Finding the strain along [110] under uniaxial stress that gives BaZrO3 (cubic perovskite) its desired mean nearest-neighbour distance

The aim here is to find the strain along [110] under uniaxial stress at which BaZrO3 (cubic perovskite) attains a mean nearest-neighbour distance of 2.269 Å, to within 0.001 Å. The answer comes from calculations with PBEsol, run in VASP. Within this study, a crystal can be computed at -2.4, -1.6, -0.8 and 0 % only.

A first calculation at -2.4 % yields 2.247 Å.

It is well established that stretching a crystal usually moves its atoms apart. As the current result was too low, the setting -1.6 % was the sensible next choice, and it returned 2.254 Å.

A straight line through the last two runs reaches the target at about +0.11 %. The nearest available setting is 0 %, which gives 2.269 Å.

The result falls within the tolerance, which concludes the search.